**The density of Co2PdPt (Pmmm) as a function of biaxial strain in the (001) plane**

The aim is to determine at which biaxial strain in the (001) plane the density of Co2PdPt (Pmmm) reaches 13.46 g/cm³, within 0.03 g/cm³. This is addressed with calculations at the PBEsol level in VASP 6.6.1. Calculations are available only at -1.5, -0.75, 0, +0.75 and +1.5 %.

A first calculation at +1.5 % yields 13.33 g/cm³.

Stretching a crystal usually lowers its density, as is known. As the value so far is too low, the search continues with +0.75 %, which produces 13.47 g/cm³. The value is thus close enough to the target of 13.46 g/cm³, and the search concludes.